The aim here is to find the share of Si replaced by Ge at which Si3N4 (Fd-3m) has a mean nearest-neighbour distance of 1.872 Å to within 0.006 Å. We address this with PBEsol in Quantum ESPRESSO. Runs are available at 0, 33.3, 66.7, 83.3 and 100 % and at no other settings.

Beginning at 100 %, we find 1.925 Å.
Because the first run was already at a limit of the range and came out too high, the remaining choices all fall on one side. 83.3 % was next in line and produced 1.907 Å.
Following a straight line through the two most recent runs, we expect the target around 51 %. At 66.7 %, the nearest available setting, we obtain 1.896 Å.
From a straight line through the last pair of results, the target should be reached near 30 %. The nearest setting available to us is 33.3 %, and it yields 1.873 Å.
That result lies within the tolerance, and no further runs were needed. The search took four runs in total.